### CsPbCl3 (cubic perovskite): biaxial strain in the plane normal to [001] required for a given energy above the undeformed crystal

The aim was to find the biaxial strain in the plane normal to [001] at which the energy above the undeformed crystal of CsPbCl3 (cubic perovskite) reached 5 meV/atom, within 1 meV/atom. This was determined by calculations with LDA in the unnamed plane-wave code. Calculations could be carried out only at +0.6, +1.2, +1.8, +2.4 and +3 %.

The search began at +2.4 %, where the calculation gave 9 meV/atom. The result up to this point was too high. Because the energy rises as the crystal is deformed further, the setting was changed to +1.2 %. This gave 2 meV/atom.

With the target between the values found at +1.2 % and +2.4 %, a run at +1.8 %, within that range, followed and gave 5 meV/atom. This met the tolerance, and the search stopped after three runs.